### GaInAs2 (P3m1): choosing the biaxial strain in the (10-10) plane to obtain a given density

The question is at which biaxial strain in the (10-10) plane the density of GaInAs2 (P3m1) reaches 5.290 g/cm³, to within 0.009 g/cm³. Calculations with UPET at the PET-MAD-S 1.6 level are used to answer it. Calculations are, however, available only at 0, +0.8, +1.6 and +2.4 %, so the answer must be drawn from these settings alone.

A first calculation at +0.8 % produces 5.350 g/cm³. +2.4 % is the setting taken next. The reasoning is straightforward: the value is at present too high, and stretching a crystal usually lowers its density. At +2.4 % the calculation gives 5.237 g/cm³. Taking the last two results to lie on a straight line gives an estimate of about +1.65 %, and the run is made at the nearest available setting, +1.6 %. It gives 5.294 g/cm³. With the target met to within the tolerance, nothing further is required.